### Finding the biaxial strain in the (0001) plane that gives K2TaNbO6 (R3m) a desired volume per atom

At which biaxial strain in the (0001) plane does the volume per atom of K2TaNbO6 (R3m) come to 13.70 Å³, within 0.02 Å³? We settle this by calculations with PET-OMat-S in UPET. Calculations are available only at the following settings: 0, +0.75, +1.5 and +2.25 %.

The search opens with a run at +2.25 %, which gives 13.85 Å³.

With the result too high, we can rely on a simple physical fact: stretching a crystal usually gives it more volume. The setting that this suggests next is +1.5 %, and it gives 13.69 Å³.

That is close enough to the target of 13.70 Å³, and the search stops.